**Which biaxial strain in the (001) plane brings TaNbO5 (P2/m) to the wanted band gap**

You wanted to know at which biaxial strain in the (001) plane TaNbO5 (P2/m) has a band gap of 4.486 eV, to within 0.010 eV. I ran HSE06@PBE in GPAW at several settings to find out. These calculations start from structures that had already been relaxed with PBE. For the setting itself, the options are limited to 0, +0.75, +1.5 and +2.25 %.

The first run, at +0.75 %, gave 4.414 eV.

It came out too low. To find out which way to go, I ran 0 % as well and got 4.482 eV. With that, the target of 4.486 eV is met within the tolerance, and the search is done.